This section searches 14 crystals that contain rhodium for a mean nearest-neighbour distance of 2.025 Å, with a tolerance of 0.030 Å. We compute the mean nearest-neighbour distance of one candidate after another with MACE-MPA-0 in MACE.

We know the mean atomic mass of all candidates in advance, as the table below shows.

| candidate | mean atomic mass (u) |
|---|---|
| Al4CuRh (C2/m) | 46 |
| Cu6PtRh (P-6m2) | 85 |
| ZrRh (CsCl type) | 97 |
| Co8RhRu (P3m1) | 68 |
| Co6NiRh (Pmm2) | 64 |
| TaAl5Rh4 (P4/mmm) | 73 |
| Rh6WMo (P-6m2) | 112 |
| RhBiSO2 (P4mm) | 75 |
| PtRhO4 (Pmmm) | 60 |
| Co2Rh2Ru (I4/mmm) | 85 |
| Ta3RhO8 (P2/m) | 64 |
| Ti4NiRh5 (P4/mmm) | 76 |
| Fe2PtRhB4 (Pm) | 57 |
| Co2RhRu (R-3m) | 80 |

For crystals that contain rhodium, previous results indicate that mean atomic mass and mean nearest-neighbour distance mostly rise together, so that a higher mean atomic mass points to a larger mean nearest-neighbour distance. This serves as a guide in the search.

We take RhBiSO2 first and obtain a mean nearest-neighbour distance of 2.175 Å.

Too high a value calls for a lower mean atomic mass. With 68 u, Co8RhRu fits, and its calculation yields 2.496 Å.

The rule of thumb fails for Co8RhRu, whose result lies further from the target. The mean atomic mass therefore does not determine everything, and we carry on. Since the result exceeds the target, the next candidate has a lower mean atomic mass. We take Fe2PtRhB4 (57 u) and find 2.028 Å.

This crystal matches the target 2.025 Å and ends the search after three runs.